The goal is a mean nearest-neighbour distance of 2.1970 Å for Rb2MgZnF6 (P4/mmm), within 0.0020 Å. The setting varied is the biaxial strain in the (001) plane. Calculations use PBEsol in Quantum ESPRESSO. Only the settings -0.75, 0, +0.75 and +1.5 % are available for runs.

The search starts at -0.75 %. The result is 2.1939 Å. The current value is too low. It is known that stretching a crystal usually moves its atoms apart. The search therefore moves to +0.75 %, which gives 2.2071 Å. Since the target lies between the values at -0.75 % and +0.75 %, the search narrows to that range. The next setting is 0 %. It gives 2.2026 Å. The search ends without a match. The settings -0.75 % and 0 % are adjacent, and their results bracket the target of 2.1970 Å. Neither is close enough. The nearest result is 2.1939 Å, from -0.75 %. Interpolating linearly between them gives about -0.48 %.